Which of 10 crystals that contain aluminium has a band gap of 2.3 eV, within 0.1 eV? The band gap is calculated with SCAN in VASP, one candidate at a time. The atomic positions and cells come from an earlier relaxation with PBEsol.

Each candidate comes with a known mean atomic mass:

| candidate | mean atomic mass (u) |
|---|---|
| Al2GaIn2Sb5 (Cm) | 96.21 |
| Al2GaSb3 (Cm) | 81.49 |
| V2ZnAl (P4/mmm) | 48.56 |
| Al2CoIr (Heusler) | 76.28 |
| MgAl2O4 (R3m) | 20.32 |
| AlGa9In2N12 (P31m) | 43.84 |
| Al2GaN3 (I-4m2) | 27.62 |
| Ba2NbAlO6 (P4/mmm) | 49.05 |
| AlGaInSbAs2 (C2) | 80.52 |
| V3Al3As8 (P-6) | 59.51 |

Past calculations on crystals that contain aluminium point to a trend. A higher mean atomic mass mostly comes with a smaller band gap. This guides the choice of candidates. We start with V2ZnAl. The calculation gives 0.0 eV. The result falls short. We turn to a crystal with a lower mean atomic mass: MgAl2O4, at 20.32 u. Its result is 5.4 eV. Drawing a straight line through the last two results suggests a mean atomic mass of about 36.53 u. Next is AlGa9In2N12, which comes nearest with 43.84 u. It returns 1.8 eV. This is below the target. A candidate with a lower mean atomic mass should help, and Al2GaN3 has one, at 27.62 u. Its result is 3.7 eV. Here the search comes to an end. The results and the guiding rule suggest that the mean atomic mass of the wanted crystal lies between 27.62 u and 43.84 u. Every untried candidate lies outside that range. The best result, 1.8 eV, belonged to AlGa9In2N12. That closes the search after four runs.